Setting the band gap of SiO2 (rutile) through control of biaxial strain in the (001) plane

This section determines the biaxial strain in the (001) plane at which the band gap of SiO2 (rutile) reaches 4.901 eV, within 0.020 eV. The answer is obtained from PBE calculations in VASP. The available runs are restricted to the settings -1.5, -0.75, 0, +0.75 and +1.5 %.

A first calculation at -1.5 % gives 5.257 eV. Because the initial run was made at the extreme setting and its value was too high, the search could continue in one direction only. At 0 % the value is 5.013 eV. A straight line through the last two runs reaches the target at about +0.69 %. The nearest available setting is +0.75 %, which gives 4.903 eV. This lies within the tolerance, and the search is complete after three runs.